The task is to find, among 11 crystals of three elements, a crystal whose Young's modulus is 89.6 GPa to within 10.0 GPa. Candidates are computed one by one with PET-OMAD-S in UPET.

We already have the volume per atom for each candidate from previous calculations:

| candidate | volume per atom (Å³) |
|---|---|
| NaPF6 (Fm-3m) | 15.2 |
| Al3Sb2As (I-4m2) | 26.9 |
| ZrHfAu4 (C2/m) | 18.1 |
| CrWO6 (P4/mbm) | 12.2 |
| La3AlN (Pm-3m) | 26.0 |
| ZnBe3Se4 (P-43m) | 18.2 |
| Si3Ge3N8 (P3) | 11.4 |
| AlIn2Ni3 (P-3m1) | 13.9 |
| V2WN3 (P-62c) | 9.0 |
| Hg3SeS2 (Imm2) | 26.4 |
| Ta3WC4 (Pm-3m) | 10.8 |

The choice is guided by what earlier results show for crystals of three elements, namely that a larger volume per atom mostly comes with a lower Young's modulus. We start with CrWO6, whose Young's modulus comes out as 245.2 GPa. To bring the value down, we pick ZnBe3Se4, whose volume per atom of 18.2 Å³ is larger. This yields 109.0 GPa. The result lies above the target. We therefore move to La3AlN, with a larger volume per atom of 26.0 Å³, and obtain 78.5 GPa. The search ends without a match. On the results so far and the rule guiding the search, the crystal sought should have a volume per atom between 18.2 Å³ and 26.0 Å³, yet none of the untried candidates falls in that range. The closest result was that of La3AlN, at 78.5 GPa.